## The band gap of ZrSiC2 (P3m1) as a function of strain along [11-20] under uniaxial stress, with a search for a target value

Using PBEsol in Quantum ESPRESSO, I searched for the strain along [11-20] under uniaxial stress that gives ZrSiC2 (P3m1) a band gap of 0.72 eV, within 0.01 eV. The available settings are -1.2, 0, +1.2 and +2.4 %, and I have no runs between them.

Starting at 0 %, I get 0.84 eV. The value is too high. With only one run the direction is unknown, so I try +2.4 % next, which gives 0.97 eV. A linear estimate gives about −2.2 %. The nearest setting to that is −1.2 %, where the result is 0.72 eV. This is within the tolerance, so I stopped after three runs.